### Pressure needed to reach a target density in SrF2 (fluorite)

Using MS2 in VASP, we determine at which pressure the density of SrF2 (fluorite) comes to 4.58 g/cm³, within 0.03 g/cm³. Keep in mind that runs exist only for 0, 3, 6 and 12 GPa, so the answer must be one of these settings.

The search starts at 0 GPa, and the value there is 4.26 g/cm³. Because pressure raises the density, a result that is too low tells us which side to search on. The next run uses 3 GPa and gives 4.43 g/cm³. From the last two runs, a linear estimate places the target at roughly 5.6 GPa. The next run is at 6 GPa, the closest available setting, and yields 4.58 g/cm³. This meets the target within the tolerance, and the search stops after three runs.